Screening of crystals of space group P3 for a chosen Debye temperature

Among 12 crystals of space group P3, I searched for one whose Debye temperature is 520.57 K to within 10.00 K. Each candidate was calculated separately with MACE-MPA-0 in MACE 0.3.16. For each candidate, the mean nearest-neighbour distance from earlier calculations is as follows.

```
candidate       mean nearest-neighbour distance (Å)
Tl2SnBiAsS6                                   2.582
Ta4NbVN6                                      2.061
Ta2WN3                                        2.050
Na2SnBiAsS6                                   2.549
Si9SnC2                                       2.024
Ta2Nb3VN6                                     2.061
Hf3Ru3BiAs2                                   2.633
BaLi2MgAsPO8                                  1.811
SrLi2MgAsPO8                                  1.792
Ba3Zn3AsPTeO14                                1.898
Ta2MoN3                                       2.053
Pd6SiGe2                                      2.500
```

Earlier results for crystals of space group P3 link the two properties: a larger mean nearest-neighbour distance mostly means a lower Debye temperature. I pick the candidate accordingly.

I started with Ba3Zn3AsPTeO14 and obtained 333.64 K. To bring the value up, I picked SrLi2MgAsPO8, with a smaller mean nearest-neighbour distance (1.792 Å), and got 517.63 K. With this result inside the tolerance, I have found the crystal, after two runs.